To find which of 14 crystals that contain aluminium has a maximum zone-centre phonon frequency without LO shift within 20.0 cm⁻¹ of 790.7 cm⁻¹, I calculated the candidates in turn with LDA, using Quantum ESPRESSO.

I already had the mean atomic mass for all of them:

```
candidate	mean atomic mass (u)
Al2AsN (P4/mmm)	36
ZrAl3 (Cu3Au type)	43
AlP (wurtzite)	29
Al2SbP (R3m)	52
Sc2AlInN4 (P2/m)	36
TiAlIrRu (F-43m)	92
TaAlRu2 (Heusler)	103
AlB2SbP2 (P3m1)	39
Sc2Al3GaN6 (P3m1)	27
Al2CoCu (Heusler)	44
AlGa2N3 (P3m1)	35
Al4Sb3As (P3m1)	69
TiAlCuIr (F-43m)	83
Al3Sb3As5P (P3m1)	71
```

For crystals that contain aluminium, previous results suggest that a higher mean atomic mass tends to mean a lower maximum zone-centre phonon frequency without LO shift, and I picked candidates accordingly. For Al3Sb3As5P, my first calculation, I got 445.6 cm⁻¹. That was too low. I tried Sc2Al3GaN6 next, with a mean atomic mass of 27 u, which is lower, and found 777.5 cm⁻¹. So this one fits, and I did not need to look further.